The aim is a minimum direct gap of 3.464 eV for Mg2GeO4 (spinel), within 0.020 eV, by changing the pressure. Each setting was calculated with PBEsol, using VASP 6.6.1. Since the calculations can only be done at 0, 3, 6 and 9 GPa, the question really comes down to which of these settings gets closest.

At 3 GPa, the starting point, the result is 3.355 eV. Too low so far. To see which way the value moves, a second run was made at 9 GPa, with the result 3.585 eV.

If the value changed linearly, the target would be reached near 5.8 GPa. So the next run is at 6 GPa, the nearest setting available, giving 3.473 eV. That is within the tolerance, so the search stops here.